Among 13 crystals of space group P-43m that contain nickel, we look for a formation energy of -0.1792 eV/atom, allowing 0.0300 eV/atom. Candidates are calculated one after another with MACE-MPA-0 in MACE 0.3.16. Earlier calculations provide the following volumes per atom for the candidates.

```
candidate    volume per atom (Å³)
Mg3Ni3P4                   16.584
Ga3In5Ni4                  18.631
Ni4N                       10.364
ErY3Ni4Sb4                 21.510
V4Co3Ni5Sn4                13.754
Hf4Ni4Si3Ge                16.170
NiCu4Pd7Sn4                15.495
GdY3Ni4Sb4                 21.712
V4Ni4Si3Pb                 14.776
Mg3Ni3As4                  18.822
V4GaNi4Si3                 13.787
V4Ni4Si3Sn                 14.505
Y3ScNi4Sb4                 20.982
```

We are guided by a trend from earlier results for crystals of space group P-43m that contain nickel: a larger volume per atom mostly comes with a lower formation energy.

Our first calculation, for Mg3Ni3As4, yields -0.2811 eV/atom. Since the value falls short, we try Ga3In5Ni4, whose volume per atom is smaller at 18.631 Å³. It gives -0.1641 eV/atom. This crystal fits the search, and no further candidates need to be checked.